# Looking among cadmium-doped crystals that contain phosphorus for a given maximum gap near the Fermi level

I go through 13 cadmium-doped crystals that contain phosphorus one by one, calculating the maximum gap near the Fermi level with r2SCAN in the unnamed code, until one is within 0.060 eV of 0.255 eV.

I collect the distance to the site's neighbours of each candidate from earlier calculations in the table below.

```
candidate    crystal structure                      defect  mean distance to neighbours (Å)
GaIn3SbP3                  R3m  Cd-doped, cell of 32 atoms                           2.6260
AlIn5AsP5                 P3m1  Cd-doped, cell of 48 atoms                           2.5874
Ga3InP4                   Amm2  Cd-doped, cell of 32 atoms                           2.4925
Ga2In5As5P2                R3m  Cd-doped, cell of 56 atoms                           2.5706
BP                 zinc blende  Cd-doped, cell of 54 atoms                           2.3020
Al2In2AsP3                Pmm2  Cd-doped, cell of 32 atoms                           2.5626
AuPS4                      I-4  Cd-doped, cell of 24 atoms                           2.5579
GaIn3AsP3                   Cm  Cd-doped, cell of 32 atoms                           2.5528
Cu2AgPS4                 I-42m  Cd-doped, cell of 32 atoms                           2.5266
Al6GaP7                     Cm  Cd-doped, cell of 42 atoms                           2.5244
Cu3PSe4                 Pmn2_1  Cd-doped, cell of 32 atoms                           2.6560
AlInP2                     R3m  Cd-doped, cell of 52 atoms                           2.5237
InP                   wurtzite  Cd-doped, cell of 36 atoms                           2.5586
```

For cadmium-doped crystals that contain phosphorus, earlier results suggest that the maximum gap near the Fermi level is mostly smaller where the distance to the site's neighbours is larger. I pick candidates on that basis.

I begin with Cd-doped AlInP2 and get 1.601 eV. Too high. I switch to a larger distance to the site's neighbours, choosing Cd-doped Cu3PSe4 at 2.6560 Å: 0.216 eV. The search ends with Cd-doped Cu3PSe4 at 0.216 eV, in two runs.